Among 16 films with (100) faces, the aim was to find one whose electron affinity is 3.63 eV, give or take 0.10 eV. Each candidate was calculated in turn with PBE, using GPAW.

From earlier calculations, the band gap of each candidate is as follows:

```
candidate       crystal structure             film  band gap (eV)
AlGa4Sb5(100)                Imm2            4.4 Å          1.035
Sr2HfSnO6(100)               I4/m           11.5 Å          2.668
CaPbO2(100)                  Pmma            4.9 Å          2.059
ZrO2(100)                P4_2/nmc            5.4 Å          2.653
In4SeS5(100)                   C2           14.6 Å          0.512
Hg5Te3Se2(100)               Imm2            4.6 Å          1.237
AlIn4P5(100)                 Imm2            4.1 Å          1.911
YInN2(100)                 P4/nmm            6.9 Å          0.251
ZrHfO4(100)                  Cmmm            6.9 Å          3.937
Li3PS4(100)                 I-42m            5.6 Å          2.678
BaBrCl(100)                P4/nmm            9.9 Å          4.696
AlGa2As3(100)                Imm2            8.1 Å          1.123
Si2Ge3Sn(100)               I-4m2  4.1 Å, H-capped          1.385
Cs2PdI6(100)               I4/mmm            4.6 Å          0.931
GaInSbAs(100)                Pmm2           19.7 Å          0.185
Sr2ZrTiO6(100)               I4/m           11.4 Å          2.970
```

Earlier results for films with (100) faces show that those with a larger band gap mostly have a smaller electron affinity, and I used that to guide the choice.

Hg5Te3Se2(100) was calculated first and gave an electron affinity of 3.99 eV. Being above the target, this pointed towards a larger band gap, so I took AlIn4P5(100) next, with a band gap of 1.911 eV, and got 3.64 eV. So the answer is AlIn4P5(100), at 3.64 eV, found in two runs.